Adjusting the biaxial strain in the (001) plane to reach a target in-plane stress in BaTiO3 (cubic perovskite)

Our goal is an in-plane stress of -7.601 GPa for BaTiO3 (cubic perovskite), within 0.700 GPa, and the setting we can change is the biaxial strain in the (001) plane. We find it by running WC calculations in SIESTA. We cannot choose any setting we like here. The only ones we can run are -2, -1, +1 and +2 %.

To start, we run the calculation at +2 %. It gives 6.439 GPa. At this point the result is too high. Here a basic fact helps us: more stretching needs more tensile stress. Following it, we choose +1 % for the next run and obtain 3.433 GPa. If we draw a straight line through the last two results, it meets the target at roughly -2.7 %. We take the closest available setting, -2 %, and get -8.063 GPa. We have reached -7.601 GPa within the tolerance, and the search ends here.

To keep track of the steps, all runs are collected here in the order they were carried out.

| strain (%) | in-plane stress (GPa) |
|---|---|
| 2 | 6.439 |
| 1 | 3.433 |
| -2 | -8.063 |